At which biaxial strain in its plane does the work function of ZrHfSn2Se8 (single layer) reach 5.45 eV, within 0.02 eV? This section answers the question with revPBE calculations in GPAW. The structures used here come from an earlier relaxation with PBEsol, not with the method of the present calculations. The set of allowed settings is limited to -1.5, 0, +1.5 and +3 %.

As a starting point, we take 0 %. The result is 5.58 eV. The result lies too high. One point alone does not show the trend, so we add a run at +1.5 %, which yields 5.69 eV. A straight line through the last two runs reaches the target at about -1.8 %. The nearest available setting is -1.5 %, which gives 5.45 eV. Since this is close enough to 5.45 eV, the search is complete.